### How the biaxial strain in the (0001) plane controls the volume per atom of ScZn2Al3O8 (R-3m)

For ScZn2Al3O8 (R-3m), where does the volume per atom hit 10.46 Å³, to within 0.02 Å³, as we vary the biaxial strain in the (0001) plane? We find out with CHGNet 0.3.0 in the chgnet package. We're limited here, because the only settings available for a run are -0.8, 0, +0.8 and +1.6 %.

Beginning at -0.8 %, the result is 10.24 Å³. The value so far is too low, and since stretching a crystal usually gives it more volume, the next setting to try is 0 %, which gives 10.35 Å³.

Drawing a straight line through the last two points puts the target near +0.80 %, so we go to +0.8 %, the closest available setting, and get 10.46 Å³. That is within the tolerance of the target, so the search stops here.